For BaClF (P4/nmm), the pressure is sought at which the mean nearest-neighbour distance equals 2.753 Å within a tolerance of 0.003 Å. The calculations are done with PBEsol in VASP 6.6.1. Only the settings 0, 1.5, 3 and 4.5 GPa are available for the runs.

At 4.5 GPa, the first calculation yields 2.733 Å. The result so far is too low, and since pressure usually brings the atoms closer together, the setting 1.5 GPa is the appropriate next step. It gives 2.776 Å.

The straight line through the two most recent results meets the target at roughly 3.1 GPa. At 3 GPa, the nearest setting available, the result is 2.754 Å. The target is thus met within the tolerance, and the search concludes after three runs.